Among 10 crystals that contain tin, one with an effective electron mass of 0.575 mₑ, within 0.020 mₑ, is sought. Calculations with r2SCAN in GPAW are run one candidate at a time.

For each candidate, earlier calculations provide the band gap. These values are given in the table.

```
candidate  structure  band gap (eV)
Zn2GeSnN4         Pc          1.319
Cs2SnBr6       Fm-3m          1.823
SnPbO3          Amm2          1.899
CsKSn2P2        P3m1          0.989
CdSnTe2          R3m          0.804
HfTiSn2O8       Imm2          2.506
HfSi2SnO8         P2          4.370
In2SnF6        Fm-3m          3.507
CdGe2SnO7         C2          2.587
Sn3N4         P6_3/m          0.575
```

Among crystals that contain tin, a larger band gap mostly goes with a larger effective electron mass. This follows from earlier results and guides the search.

CsKSn2P2 is the first candidate. It gives 0.155 mₑ. This is under the target. Next is CdGe2SnO7, with a larger band gap of 2.587 eV. The result is 0.270 mₑ. This is too low, so the next candidate has a larger band gap: In2SnF6, with 3.507 eV. It gives 0.572 mₑ. This is the crystal we were looking for. No more candidates are needed.